YScB2O6 (R-3): finding the right biaxial strain in the (0001) plane for a target density

What biaxial strain in the (0001) plane puts the density of YScB2O6 (R-3) at 3.678 g/cm³? Within 0.005 g/cm³ is good enough. We try settings one by one with PBE in VASP 6.6.1. We can't pick any setting we like. We can run at 0, +1, +2 and +3 %, and only there.

We start at 0 %. That gives 3.740 g/cm³. So far the value is too high. We know that stretching a crystal usually lowers its density. So the next setting is +1 %. It gives 3.708 g/cm³. Draw a straight line through the last two runs. It hits the target at about +1.9 %. The nearest setting we can use is +2 %. There we get 3.677 g/cm³. That is inside the tolerance. We end the search after three runs.